The minimum direct gap of WO3 (Cmcm) is to be brought to 3.418 eV, within 0.020 eV, by choosing the strain along [001] under uniaxial stress. Each run is a PBE0@PBE calculation in GPAW 26.7.0. The crystal structures had previously been relaxed with r2SCAN. Calculations can only be run at the following settings: 0, +1.2, +2.4 and +3.6 %.

Starting at 0 %, the calculation gives 3.708 eV. The first run, at the outermost setting, gave a value that is too high. With that, the search can only move in one direction. Next comes +1.2 %, with a result of 3.553 eV. A straight line through the two latest results meets the target near +2.2 %, so the next run is at +2.4 %: 3.421 eV. The result agrees with the target of 3.418 eV within the tolerance, so no further runs are needed.